**Matching a set volume per atom within a group of crystals of two elements**

This search covers 10 crystals of two elements. The goal is a volume per atom of 18.50 Å³, within 0.50 Å³. Candidates are calculated one at a time with PBE in VASP.

Each candidate comes with a known mean atomic mass. Here are the values.

| candidate | structure | mean atomic mass (u) |
|---|---|---|
| SiC4 | P-3m1 | 15 |
| Al6Ir | R-3 | 51 |
| Si4B | Im-3m | 25 |
| La2O | P-3m1 | 98 |
| InAs | CsCl type | 95 |
| Be4Se | P4/mmm | 23 |
| Bi2Te3 | Pm-3m | 160 |
| Si4Ge | Im-3m | 37 |
| Pt2Te | P6_3/mmc | 173 |
| MgH2 | P-1 | 9 |

We know something about crystals of two elements from earlier results. Their mean atomic mass and volume per atom mostly rise together. So a candidate with a higher mean atomic mass likely has a larger volume per atom. The first candidate is Bi2Te3. Its volume per atom comes out as 40.22 Å³. Too high. We move to a lower mean atomic mass and choose MgH2 (9 u). The result is 13.73 Å³. A linear estimate from the last two results points to a mean atomic mass near 36 u. The closest remaining candidate is Si4Ge (37 u). The result is 18.92 Å³. This crystal meets the tolerance. The search ends after three runs.